## Search for a target Drude plasma energy among crystals of space group Pmma

Among 10 crystals of space group Pmma, one with a Drude plasma energy of 3.686 eV within 0.100 eV is sought. Candidates are calculated one after another using PBEsol in the unnamed plane-wave code. Each candidate's volume per atom has been determined in earlier calculations. The values are as follows.

```
candidate  volume per atom (Å³)
TiAl                       15.8
AlCu                       13.0
PtSi                       14.3
TiCu                       13.7
PtMo                       14.9
IrW                        14.7
TiIn                       18.6
IrMo                       14.5
TiPt                       15.1
ZnCu                       12.3
```

Earlier results for crystals of space group Pmma show that those with a larger volume per atom mostly have a lower Drude plasma energy. This trend guides the choice of candidates.

The search begins with PtMo, whose Drude plasma energy comes out as 5.112 eV.

Since the result is too high, TiAl is chosen next for its larger volume per atom (15.8 Å³). Its calculation yields 3.698 eV.

This crystal thus meets the target of 3.686 eV within the tolerance and ends the search after two runs.